**Tuning the mean nearest-neighbour distance of CuSnO2 (single layer) by biaxial strain in its plane**

At which biaxial strain in its plane does the mean nearest-neighbour distance of CuSnO2 (single layer) reach 2.0064 Å, within 0.0020 Å? We answer this with PET-MAD-S 1.6 calculations in UPET. We can only run the calculations at -1.5, -0.75, 0, +0.75 and +1.5 %.

We start at -0.75 % and get 1.9869 Å. The current value is too low. From physics, stretching a crystal usually moves its atoms apart. That points us to +0.75 %, and the run gives 2.0072 Å. This meets the target of 2.0064 Å within the tolerance. The search is complete. Interpolated between the results, the setting for exactly 2.0064 Å is about +0.691 %.